The question is which of 10 crystals of two elements has a minimum direct gap of 1.989 eV, within 0.080 eV. The minimum direct gap is calculated for one candidate at a time with HSEsol in VASP 6.6.1. The crystal structures had been relaxed beforehand with PBE+D3(BJ), a different method from the one used here. The known values of mean atomic mass for all candidates are given in the following table.

| candidate | structure | mean atomic mass (u) |
|---|---|---|
| SnF4 | I4/mmm | 38.94 |
| ZrS2 | CdI2 type | 51.78 |
| GaS | R-3m | 50.89 |
| CuCl | wurtzite | 49.50 |
| NiO2 | P-3m1 | 30.23 |
| SnS2 | P6_3mc | 60.94 |
| Sb2S3 | R-3m | 67.94 |
| HfI4 | P2/c | 137.22 |
| SnS2 | Fd-3m | 60.94 |
| Sb2Te3 | Pnma | 125.26 |

Previous results on crystals of two elements were used as a guide. For these, a higher mean atomic mass has mostly been accompanied by a smaller minimum direct gap.

A first calculation for Sb2S3 yields 0.493 eV.

The value is too low. A candidate with a lower mean atomic mass, NiO2 at 30.23 u, was calculated next and yields 2.389 eV.

From a straight line through the two most recent results, a mean atomic mass of about 38.19 u is expected to meet the target. SnF4, with 38.94 u, is nearest among those left and yields 5.283 eV.

With SnF4, the value moved away from the target, which the rule of thumb did not predict. Mean atomic mass therefore does not account for everything, and more candidates are tried. To bring the result down, SnS2 (Fd-3m) was tried, having a higher mean atomic mass of 60.94 u. It gives 2.002 eV.

The result lies within tolerance, so this is the crystal being searched for.